Which of these 12 crystals of space group P-3 has a formation energy of −1.924 eV/atom, within 0.100 eV/atom? The formation energy is calculated for one candidate at a time with PBE+U in VASP. The table below gives the mean atomic mass of each candidate, which is known beforehand.

```
candidate	mean atomic mass (u)
LiMnAgF6	32
RbNiRe2O8	54
Li3Mn2AgF12	26
Li14Co2O9	14
Gd2Tb2Ni3	115
Li3Cr2TlF12	31
Na12Li2Mn2O9	22
BaV2P2O8	33
Co2Ag14O9	71
Li3Cr2AgF12	26
Eu2Au12As6P	150
Na8Ni2Ag6O9	44
```

Earlier results for crystals of space group P-3 show that those with a higher mean atomic mass mostly have a higher formation energy. We use this to choose the next candidate.

1. For Na12Li2Mn2O9, the first candidate, the calculation gives −1.607 eV/atom.
2. The last result sits above the target. Next comes Li14Co2O9, with its lower mean atomic mass of 14 u, and it gives −1.965 eV/atom.

That fits the target of −1.924 eV/atom. The crystal is found after two runs.